Calculations with PBEsol in VASP 6.6.1, one candidate at a time, look for a transverse speed of sound of 3.42 km/s within 0.10 km/s among 12 crystals of space group Im-3m.

Known mean atomic mass of each candidate:

| candidate | mean atomic mass (u) |
|---|---|
| Cs3RbBr4 | 100 |
| Al4CoOs3 | 92 |
| Al4NiOs3 | 92 |
| Ti4Fe3Re | 68 |
| Cs4I3Cl | 118 |
| AlRu4Si3 | 64 |
| CsK3Au4 | 130 |
| Sc3AlIr4 | 116 |
| Sc4Cu3Ag | 60 |
| Al4CoRu3 | 59 |
| Cs3RbI4 | 124 |
| Cs3RbCl4 | 78 |

Among crystals of space group Im-3m, those with a higher mean atomic mass have mostly had a lower transverse speed of sound in earlier results, which guides the search. Candidate 1 is Cs4I3Cl, with a transverse speed of sound of 1.35 km/s. Since the target is undershot, the next candidate is Ti4Fe3Re, whose mean atomic mass is lower at 68 u, and it returns 3.48 km/s. This crystal is the one looked for, and the search ends here.